I ask at which share of Zn replaced by Be the lattice parameter c of Mg3Zn3Cd2S8 (Cmm2) reaches 11.053 Å, within 0.020 Å, and answer it with r2SCAN calculations in VASP. For this question I am restricted to runs at 0, 33.3, 66.7 and 100 %.

The run at 100 % comes first and gives 11.003 Å.
The first run used a setting at one end of the available range, and its result was too low. Only the settings on one side of it are left, so I run 66.7 % next. It gives 11.004 Å.
I keep going the same way, to 0 %, since the last step did not go far enough. It yields 11.241 Å.
Since 0 % and 66.7 % bracket the target, I try 33.3 %, which lies between them, and get 11.084 Å.
I end the search without a match. Between 33.3 % and 66.7 %, two neighbouring settings, the result passes 11.053 Å, yet both fall outside the tolerance. Of the two, 33.3 % comes closest with 11.084 Å. Interpolating linearly, I place the target at about 46 %.